Which of 8 crystals of two elements has a mean nearest-neighbour distance of 2.145 Å, to within 0.030 Å? To answer this, the mean nearest-neighbour distance is calculated candidate by candidate with SCAN, using VASP 6.6.1.

The following table lists the mean atomic mass of each candidate, which is already known.

```
candidate           mean atomic mass (u)
BP (zinc blende)                    20.9
InN (zinc blende)                   64.4
Si9Ge (Cm)                          32.5
BSb (zinc blende)                   66.3
BAs (zinc blende)                   42.9
MgGa3 (Cu3Au type)                  58.4
AuSn (NiAs type)                   157.8
BN (zinc blende)                    12.4
```

Since earlier results for crystals of two elements show a larger mean nearest-neighbour distance mostly accompanying a higher mean atomic mass, this relation serves as a guide in the search.

The search starts with BAs, whose mean nearest-neighbour distance is calculated to be 2.069 Å. To raise the value toward the target, a crystal with a higher mean atomic mass is chosen next: InN, at 64.4 u, which gives 2.162 Å. This lies within the tolerance around the target of 2.145 Å, so this crystal is the one sought, found after two runs.